**Co2Ni3Si10 (I4/mmm): choosing the biaxial strain in the (001) plane to reach a target volume per atom**

The target is a volume per atom of 12.64 Å³ for Co2Ni3Si10 (I4/mmm), with a tolerance of 0.02 Å³. We vary the biaxial strain in the (001) plane and calculate each setting with PBEsol in VASP 6.6.1. The choice is limited to -2.25, -1.5, -0.75 and 0 %. Runs at other settings are not possible.

The search begins at 0 %, with a result of 12.69 Å³. The result so far is too high, and stretching a crystal usually gives it more volume. On that basis the search continues with -1.5 %, which returns 12.53 Å³. Following a straight line through the last two runs leads to roughly -0.47 %. The closest available setting, -0.75 %, yields 12.61 Å³. Between the neighbouring settings -0.75 % and 0 % the result crosses the target of 12.64 Å³, but neither run is within the tolerance. We therefore report the closer one, -0.75 %, with 12.61 Å³. A straight line through the two results suggests the target lies at about -0.47 %.

For reference, every run is collected in the following table in the order it was carried out.

```
strain (%)  volume per atom (Å³)
0                          12.69
-1.5                       12.53
-0.75                      12.61
```